At which biaxial strain in its plane does the band gap of In2TeSe (single layer) come to 1.37 eV, within 0.01 eV? The question was answered with LDA calculations carried out in CP2K. Runs are available at -1, 0, +1 and +2 % and at no other settings, which means the setting in question can only be one of these.

Starting at 0 %, the calculation gives 1.47 eV. As the result is too high and the direction of change is not yet known, the next run is placed at +2 %, which yields 1.38 eV. With 1.38 eV at +2 %, the target of 1.37 eV is met, after two runs in total.